The aim here is to find the share of Sb replaced by As at which the lattice parameter b of AlGaIn2Sb4 (Pmm2) equals 8.8916 Å to within 0.0300 Å. The calculations use LDA as implemented in VASP. Calculations are available only at 0, 25, 50, 75 and 100 %.

A first calculation at 25 % yields 8.7616 Å.

Since the result is too low and its dependence on the setting is not yet known, a second run follows at 0 %. It yields 8.8804 Å. This meets the target 8.8916 Å within the tolerance, and no further run is needed.